Goal: find the biaxial strain in the (001) plane that gives SiGeO4 (Cmmm) a band gap of 5.57 eV, to within 0.04 eV. Each run is a G0W0@PBE calculation in VASP 6.6.1. Geometries were taken from an earlier relaxation with PBEsol. Calculations exist for -1.5, 0, +1.5 and +3 % and for no other settings.

First run: +3 %, giving 5.10 eV. After a first run at the end of the range that came out too low, only one direction is left. +1.5 % gives 5.31 eV.

A straight line through the last two points gives about −0.4 %. The nearest available setting is 0 %. It yields 5.54 eV. That is close enough to 5.57 eV. The search stops after three runs.